## Which of the crystals that contain titanium has the wanted elastic constant C12

Let's find which of 11 crystals that contain titanium reaches an elastic constant C12 of 42.1 GPa, within 4.0 GPa. The elastic constant C12 of each candidate comes from SevenNet-l3i5+D3(BJ) in SevenNet, one at a time.

We can start from what earlier calculations tell us, namely the mean nearest-neighbour distance of each candidate:

```
candidate	mean nearest-neighbour distance (Å)
TiSn2Se3S3 (P3m1)	2.58
HfTiPb2O6 (P4mm)	2.06
ScZrTiTaO8 (I-4)	1.98
Ca2TiMnO6 (P4/mmm)	2.05
Mg2TiSiO6 (R3)	1.86
Ti2NiPtGe2 (P-4m2)	2.45
MgTiO3 (cubic perovskite)	2.07
TiSnPb2O6 (P4mm)	2.07
HfTiPb2O6 (Fm-3m)	2.16
TiSnO3 (P4mm)	1.96
TiSnSe3S (P3m1)	2.60
```

We can lean on what is known for crystals that contain titanium. There, those with a larger mean nearest-neighbour distance have mostly shown a lower elastic constant C12, and this guides the choice. First we calculate MgTiO3. The result is 105.2 GPa. We're over the target, so the next candidate should have a larger mean nearest-neighbour distance. Ti2NiPtGe2 has 2.45 Å, and it comes out at 123.2 GPa. Against what the rule of thumb suggests, Ti2NiPtGe2 takes us further from the target, which shows the mean nearest-neighbour distance isn't the whole story. We're over the target, so the next candidate should have a larger mean nearest-neighbour distance. TiSnSe3S has 2.60 Å, and it comes out at 39.3 GPa. Since the result is within the tolerance of the target value, this is the crystal we wanted.